The task is to find, among 13 crystals of three elements, one with a minimum direct gap of 7.28 eV to within 0.20 eV. Candidates are calculated one by one with PBE0 in the unnamed code. The geometries were taken from an earlier relaxation with PBEsol.

The candidates and their known mean atomic masses are listed here.

| candidate | structure | mean atomic mass (u) |
|---|---|---|
| Mg2GeO4 | P-3m1 | 26 |
| Ca2GeO4 | P2_1/c | 31 |
| ZrHfO4 | P4/mmm | 56 |
| Sr3V2O8 | R-3m | 38 |
| ZnGeN2 | R3m | 42 |
| Ga3As2P | P3m1 | 65 |
| Ca2SiO4 | P2_1/c | 25 |
| Mg2TiO4 | P-3m1 | 23 |
| AlGa4Sb5 | R3m | 91 |
| HfSiO4 | C2 | 45 |
| ScTaO4 | Cmmm | 48 |
| Al5GaP6 | Pmm2 | 33 |
| TiGeO4 | Cmmm | 31 |

In earlier results for crystals of three elements, those with a higher mean atomic mass have mostly shown a smaller minimum direct gap. The search makes use of this.

The first candidate is Ca2GeO4, with a minimum direct gap of 6.53 eV. The value lies below the target, so Ca2SiO4, whose mean atomic mass of 25 u is lower, is calculated next, giving 7.30 eV. This crystal meets the target within the tolerance and is the one sought, found after two runs.